On the strain along [010] under uniaxial stress required for a specified density in ZrTi6C2N5 (Cm)

The aim is to determine the strain along [010] under uniaxial stress at which the density of ZrTi6C2N5 (Cm) reaches 5.553 g/cm³ to within 0.005 g/cm³. The question is addressed through calculations with PET-OMat-S in UPET 0.3.1. Runs were possible at -3, -2, -1 and 0 % only, and the discussion below is confined to these settings.

The first calculation, at 0 %, gives 5.487 g/cm³. At -1 %, the calculation gives 5.518 g/cm³. This setting was selected because the preceding value was too low and because stretching a crystal usually lowers its density. A straight line through the last two results reaches the target at about -2.1 %. The nearest available setting is -2 %, which gives 5.550 g/cm³. The result at -2 %, 5.550 g/cm³, lies within the tolerance of the target, so that three runs suffice.